How the biaxial strain in the (100) plane sets the volume per atom of ZnGeN2 (Pna2_1)

The question is simple: for which biaxial strain in the (100) plane does the volume per atom of ZnGeN2 (Pna2_1) come to 11.574 Å³, within a margin of 0.010 Å³? Calculations with PET-OMat-S in UPET supply the answer. The calculations can only be run at a fixed set of settings, however: -1.5, -1, -0.5 and 0 %.

The first run, at −0.5 %, gives 11.661 Å³.
Because stretching a crystal usually gives it more volume, a value that is too high points towards −1 %. Running that setting yields 11.581 Å³.
That is within the tolerance, so the search stops here.